# Finding the biaxial strain in the (001) plane that brings KLaSn2O6 (P4/mmm) to a chosen band gap

This search asks which biaxial strain in the (001) plane gives KLaSn2O6 (P4/mmm) a band gap of 2.128 eV, to within 0.020 eV. Each step is an r2SCAN calculation in VASP 6.6.1. Each candidate setting must come from this list: 0, +0.8, +1.6 and +2.4 %.

We start at 0 % and obtain 2.260 eV.
The search starts at an extreme setting, and the value there is too high. That leaves only one direction to go. Setting +0.8 % comes next and yields 2.128 eV.
This result lies close enough to the target of 2.128 eV, and the search ends after two runs.